**A search among crystals of space group C222 for a prescribed bulk modulus**

The aim is to identify, from 10 crystals of space group C222, a crystal whose bulk modulus equals 185 GPa with a tolerance of 5 GPa. Candidates are calculated one after another with PBEsol in the unnamed code. Previously computed values of the formation energy are collected for all candidates in the following table.

| candidate | formation energy (eV/atom) |
|---|---|
| Ti2NbGe6 | −0.50 |
| TaV2Ge6 | −0.27 |
| NiCuSn8 | −0.10 |
| Zr3HfO8 | −3.49 |
| AlGa2In3Sb6 | −0.08 |
| V2Zn3Al3 | −0.08 |
| Ti2NbSi4Ge2 | −0.60 |
| NbV2Si6 | −0.59 |
| Sn9Pb3O16 | −1.22 |
| AuPtSn8 | −0.23 |

The choice of candidates is guided by the observation, from earlier results for crystals of space group C222, that a higher formation energy tends to coincide with a lower bulk modulus.

The initial calculation, for NiCuSn8, returns a bulk modulus of 65 GPa. With the value too low, a lower formation energy is sought, and Zr3HfO8 (−3.49 eV/atom) is selected. It returns 185 GPa. This crystal thus satisfies the target, and the search ends after two runs in total.